Goal: find the strain along [111] under uniaxial stress at which C (diamond) has a maximum zone-centre phonon frequency without LO shift of 1388.6 cm⁻¹, give or take 7.0 cm⁻¹. Method: r2SCAN+D4 in the unnamed plane-wave code. Calculations were possible at -2.4, -1.2, 0, +1.2 and +2.4 %, and at no other settings.

Run 1 at 0 % comes out at 1329.5 cm⁻¹. That's too low, and one run doesn't show which way to go, so the next is at +2.4 %. It gives 1324.7 cm⁻¹. The last step went the wrong way, so next is -1.2 %, on the other side. It gives 1366.8 cm⁻¹. Drawing a straight line through the last two results puts the target near -3.1 %. I ran the nearest setting, -2.4 %, and got 1403.3 cm⁻¹. The target of 1388.6 cm⁻¹ lies between the results for -2.4 % and -1.2 %, which are neighbouring settings, but neither result is within the tolerance. The closest is -2.4 %, with 1403.3 cm⁻¹. A straight line between the two results reaches the target at about -1.9 %.